At which strain along [010] under uniaxial stress does the transverse strain of Sc2S3 (C2/m) reach -0.22 % within 0.02 %? Determined by calculations with PBE in Quantum ESPRESSO 7.5. The available settings are limited to -1, -0.5, +0.5 and +1 %.

At -0.5 % the value is 0.11 %. +1 % comes next, because the value is too high and a crystal that is stretched in one direction usually shrinks across it. It yields -0.22 %. The search is complete after two runs, as this result lies within tolerance.